### Crystals that contain arsenic: picking one by its minimum direct gap

Which of these 11 crystals that contain arsenic has a minimum direct gap of 1.45 eV, within 0.05 eV? We find out by running rev-vdW-DF2 in VASP on one candidate at a time. We start with what we have, the mean atomic mass of every candidate:

```
candidate          mean atomic mass (u)
GaB4As2N3 (Cm)                    30.48
Pb2AsI (Amm2)                    154.06
SnAsSe3 (R-3)                     86.11
BiAs3Te4Se2 (R3m)                110.21
ScInAsCl (R3m)                    67.54
Tl3As5O9 (P31m)                   66.57
AsS (P2_1/c)                      53.49
GePbAsP (R3m)                     96.43
AlB3As4 (Pmm2)                    44.89
Ge3SnAsS2Cl (Pm)                  63.89
As2S3 (Pnma)                      49.20
```

Here the mean atomic mass helps us. For crystals that contain arsenic, earlier results show that a higher mean atomic mass mostly means a smaller minimum direct gap, so we pick candidates accordingly.

Our first calculation, for Tl3As5O9, gives a minimum direct gap of 2.91 eV. The result is above the target, so we go for a higher mean atomic mass. With BiAs3Te4Se2, at 110.21 u, we get 0.18 eV. Fitting a straight line to the last two results, we land at a mean atomic mass of roughly 89.91 u. Among those left, SnAsSe3 is closest with 86.11 u, and it gives 0.38 eV. That is too low, so we pick a crystal with a lower mean atomic mass: ScInAsCl, at 67.54 u, which gives 1.51 eV. Look at what the four runs give us. Together with the search rule, they say the crystal we want has a mean atomic mass between 67.54 u and 86.11 u, with 1.45 eV as the aim. No candidate we have not tried yet lands in that range, so the search stops here. The nearest value belongs to ScInAsCl, at 1.51 eV.